The question is which of 14 crystals that contain caesium has a Debye temperature of 166.56 K, within 7.00 K. It is answered by calculating the Debye temperature of the candidates one by one, with PET-OMat-S in UPET.

The table below gives the mean nearest-neighbour distance for each candidate, as obtained in earlier calculations.

```
candidate,structure,mean nearest-neighbour distance (Å)
CsZr2P2,I4/mmm,2.90
Cs2AlAgBr6,Fm-3m,2.85
CsK3Ag2Bi2,Pm,3.28
Cs4Cd3PbBr12,Im-3m,3.05
Cs3As2I9,P-3m1,3.12
CsCu4As3,P4/mmm,2.58
CsOs2S6,Fd-3m,2.49
CsKNaAlH6,F-43m,2.10
CsRbInAgCl6,F-43m,2.82
Cs2NiBrCl5,I4mm,2.60
CsPbBr3,cubic perovskite,3.25
Cs2NaBiF6,Fm-3m,2.50
Cs4Sb3AsP2,Cm,3.01
Cs2HgPbBr6,P4/mmm,3.09
```

In earlier results for crystals that contain caesium, crystals with a larger mean nearest-neighbour distance mostly showed a lower Debye temperature. Candidates are therefore picked with this trend in mind.

1. First, Cs2NaBiF6 is calculated, and a value of 214.76 K is found.
2. This result is too high, so a crystal with a larger mean nearest-neighbour distance is chosen next: CsRbInAgCl6, whose mean nearest-neighbour distance is 2.82 Å. It gives 168.42 K.

Since the result is close enough to the target, 166.56 K, this crystal is taken as the answer.